I ask at which biaxial strain in the (110) plane the Poisson's ratio of AlBN2 (P-4m2) reaches 0.234, within 0.001, and answer it with PBEsol calculations in Quantum ESPRESSO. For this question I am restricted to runs at -2, -1, 0, +1 and +2 %.

The run at 0 % comes first and gives 0.227.

The value is below the target. A single run does not tell me the direction, so I try +2 % next and get 0.216.

On a straight line through the last two runs the target lies at about −1.3 %, so I go to −1 %, the nearest setting on offer. It gives 0.234.

This result lies close enough to 0.234, and the search ends after three runs.